### Thickness of a film with (110) faces needed for a given minimum direct gap in GaAlSb2 (I-42d)

Search over thickness of a film with (110) faces for GaAlSb2 (I-42d). Target minimum direct gap: 1.668 eV ± 0.030 eV. Method HISS+SOC, program unnamed. The crystal structures used here had been relaxed with HSE06. The grid of settings is fixed at 4.3, 8.7, 13 and 17.4 Å, so every run has to use one of these.

At 8.7 Å the result is 1.860 eV. The value is above target. To find the direction, a second run at 17.4 Å gives 1.555 eV. The results at 8.7 Å and 17.4 Å lie on either side of the target. 13 Å gives 1.654 eV. This is within tolerance of the target, so the search ends.

For reference, the full sequence of runs is collected in the following table.

| thickness (Å) | minimum direct gap (eV) |
|---|---|
| 8.7 | 1.860 |
| 17.4 | 1.555 |
| 13 | 1.654 |